# Finding the biaxial strain in the (010) plane at which InAgSn (Cm) reaches a target density

At which biaxial strain in the (010) plane does the density of InAgSn (Cm) reach 7.815 g/cm³, within 0.010 g/cm³? This question is answered by calculations with PBE in VASP 6.6.1. Calculations can be carried out only at the following settings: -2, -1, 0, +1 and +2 %.

The run at 0 % serves as a starting point and gives 7.872 g/cm³. The value obtained so far is too high. Since stretching a crystal usually lowers its density, the next run uses +2 %, which gives 7.776 g/cm³. According to a straight line through the last two points, the target lies at roughly +1.2 %. At +1 %, the nearest available setting, the value is 7.812 g/cm³. The result falls within the tolerance, and the search stops after three runs.